At which biaxial strain in the (100) plane does the in-plane stress of MgCoO2 (Cm) reach -1.17 GPa, to within 0.10 GPa? Calculations with rigid-ion Morse in LAMMPS 22 Jul 2025 can answer that. Not every setting is open to calculation. Runs can be carried out at -1, -0.5, +0.5 and +1 % only.

A first calculation is made at +1 %. It returns 1.21 GPa. The result so far is too high, and physics points the way: more stretching needs more tensile stress. Moving accordingly to +0.5 % gives 0.60 GPa. A linear estimate puts the target at about -0.95 %. With -1 % as the closest available setting, the calculation returns -1.13 GPa. Close enough: the search is complete.